Sought is the one among 11 crystals of space group P3m1 whose maximum zone-centre phonon frequency without LO shift equals 605.64 cm⁻¹ within 10.00 cm⁻¹. Each candidate is calculated in turn with MACE-MPA-0+D3(BJ) using MACE.

For each candidate, earlier calculations provide the mean nearest-neighbour distance:

| candidate | mean nearest-neighbour distance (Å) |
|---|---|
| Cd3Hg3Se5S | 2.640 |
| Zn5HgS6 | 2.346 |
| HfSi2SnO8 | 1.739 |
| Sn4TeS7 | 2.603 |
| AlGaPN | 2.028 |
| Al4TeSeS2 | 2.429 |
| CuAsPCl | 2.441 |
| ScAlSe3 | 2.468 |
| Ga5InAs6 | 2.476 |
| MgHgS2 | 2.473 |
| ScInN2 | 2.112 |

For crystals of space group P3m1, earlier results point to a trend: a larger mean nearest-neighbour distance mostly comes with a lower maximum zone-centre phonon frequency without LO shift. The choice of candidates follows it. A first calculation, for Ga5InAs6, yields a maximum zone-centre phonon frequency without LO shift of 259.08 cm⁻¹. For ScInN2, chosen for its smaller mean nearest-neighbour distance of 2.112 Å after a result that was too low, the calculation gives 518.78 cm⁻¹. From a linear estimate through the last two results, the target lies near a mean nearest-neighbour distance of 1.990 Å. The closest remaining candidate is AlGaPN, at 2.028 Å, which gives 601.79 cm⁻¹. With this crystal found, the search is complete after three runs.